### Tuning the mean nearest-neighbour distance of CoPdPtSi3 (P4mm) by pressure

The question addressed here is at which pressure the mean nearest-neighbour distance of CoPdPtSi3 (P4mm) comes to 2.469 Å within 0.003 Å. Calculations with r2SCAN in VASP provide the answer. Calculations are available only at the settings 0, 5, 10, 15 and 20 GPa.

The first run, at 0 GPa, gives 2.516 Å.

Physical reasoning fixes the next step. The present value is too high, and pressure usually brings the atoms closer together, so the search continues with 5 GPa, giving 2.498 Å.

A straight line through the last two runs reaches the target at about 13.1 GPa. The nearest available setting is 15 GPa, which gives 2.467 Å.

With the result inside the tolerance, the search is complete after three runs.